We looked for the biaxial strain in the (001) plane at which TiWSi2 (Pmc2_1) has a density of 8.21 g/cm³, to within 0.02 g/cm³, using PBEsol in VASP. Only the settings 0, +1, +2 and +3 % were available for the runs.

At 0 %, the first calculation gave 8.44 g/cm³. Because stretching a crystal usually lowers its density and the last result was too high, the next setting followed directly: +1 %. Its run gave 8.36 g/cm³. The last two runs, joined by a straight line, pointed to about +2.9 %. The next run was at +3 %, the nearest available setting, and gave 8.18 g/cm³. The target was bracketed by +1 % and +3 %. We ran +2 % next, between the two, and obtained 8.27 g/cm³. We found no setting that hit 8.21 g/cm³ within the tolerance. The neighbouring settings +2 % and +3 % fell on either side of it, and the closer result came from +3 %, at 8.18 g/cm³. A straight line through both results crossed the target near +2.7 %.